Here the aim is to find, among 17 crystals that contain palladium, one with an elastic constant C13 of 69 GPa, within 4 GPa. The calculations use MACE-MPA-0 in MACE and cover one candidate at a time.

Below, the volume per atom of each candidate is given. All values stem from earlier calculations.

| candidate | structure | volume per atom (Å³) |
|---|---|---|
| CsPd2O3 | R-3m | 19.43 |
| FeNi2Pd | I4/mmm | 12.42 |
| Co2PdIrSi8 | P4/mmm | 14.30 |
| Al2Au3Pd3 | R-3m | 16.80 |
| NiAuPd2Ge2 | P-6m2 | 15.32 |
| Pd5Sn | R32 | 16.21 |
| TaPdSi | P-62m | 14.95 |
| PdPt3Si4 | I4mm | 14.34 |
| Th2Au3Pd | P-6m2 | 22.68 |
| Fe4Pd | R-3m | 12.75 |
| PdSb | NiAs type | 21.15 |
| Fe2Pd3Pt2 | I4/mmm | 14.64 |
| CoPd8 | I4/mmm | 15.05 |
| FeCoPd | P-3m1 | 13.03 |
| ZnCo3Au3Pd | P4mm | 14.64 |
| Co4Pd | I4/mmm | 11.91 |
| AlPd2Si2 | P-3m1 | 15.64 |

Earlier results for crystals that contain palladium show that those with a larger volume per atom mostly have a lower elastic constant C13. This guides the choice.

First, FeCoPd is calculated. The result is 93 GPa. This is too high. So the next candidate should have a larger volume per atom. It is ZnCo3Au3Pd, with a volume per atom of 14.64 Å³. It gives 132 GPa. The result for ZnCo3Au3Pd goes the wrong way. The volume per atom is therefore not the only factor. The search continues. Since the value is too high, the search moves to a larger volume per atom: PdSb (21.15 Å³), giving 71 GPa. The value is close enough to 69 GPa. This crystal is therefore the answer.